# InAgI2 (I4/mcm): finding the biaxial strain in the (110) plane that gives the wanted density

At what biaxial strain in the (110) plane does the density of InAgI2 (I4/mcm) reach 5.81 g/cm³, within 0.01 g/cm³? We answer this with r2SCAN calculations in VASP 6.6.1. The calculations can be done at -1, 0, +1 and +2 %. No other settings are available.

The first try is at 0 %, and it gives 5.83 g/cm³. The last value was too high. Since stretching a crystal usually lowers its density, the right move is toward +2 %. The result there is 5.70 g/cm³. Between 0 % and +2 % the value crosses the target. We run at +1 % in that range and get 5.77 g/cm³. So no setting hits the target. The target, 5.81 g/cm³, falls between the results for 0 % and +1 %, two neighbouring settings, but both miss by more than the tolerance. The best we have is 0 %, which gives 5.83 g/cm³. A straight line between the two results would reach the target near +0.3 %.